Screening films that contain indium by band gap

Among 10 films that contain indium, we look for a crystal whose band gap equals 0.845 eV within 0.020 eV. Each candidate is calculated in turn with PBEsol in Quantum ESPRESSO.

The following table gives the mean nearest-neighbour distance of each candidate as obtained in earlier calculations.

\begin{tabular}{lrrr}
\hline
candidate & crystal structure & film & mean nearest-neighbour distance (Å) \\
\hline
YIn2Cu3O6(010) & C2/m & 10.1 Å & 1.8959 \\
Sc2InN3(001) & Immm & 19.2 Å & 2.1809 \\
In2PN(11-20) & R3m & 5.7 Å & 2.2155 \\
ScAlInN3(11-20) & P3m1 & 9.4 Å & 2.0525 \\
In2Ag(101) & I4/mcm & 4.3 Å & 2.8350 \\
In2Pt3Sn4(111) & – & 11 Å, In at the surface & 2.7525 \\
InN(110) & – & 8 Å, In at the surface & 2.2603 \\
In2Ni3Au(100) & I4mm & 7.8 Å & 2.5213 \\
InAu3(100) & Pmmn & 7.1 Å & 2.9054 \\
YAl2InN4(11-20) & R3m & 6.3 Å & 2.0149 \\
\hline
\end{tabular}

In earlier results for films that contain indium, the band gap is mostly smaller where the mean nearest-neighbour distance is larger. This guides which candidate we examine next.

The first candidate, Sc2InN3(001), gives 0.440 eV.

This is too low, so we turn to a crystal with a smaller mean nearest-neighbour distance: YIn2Cu3O6(010), with 1.8959 Å, gives 0.852 eV.

This crystal is the one sought, and the search ends.